Calculations with PBE in VASP 6.6.1 were run to find the pressure that brings the volume per atom of NaLi2TiCuSe4 (P-42m) to 24.343 Å³, within 0.100 Å³. Calculations can only be run at 0, 1, 2 and 4 GPa.

Starting at 0 GPa, the calculation yields 25.257 Å³.

Because pressure lowers the volume per atom, a value that is too high calls for a move toward 1 GPa. The run there gives 24.376 Å³. With this, the search is complete after two runs.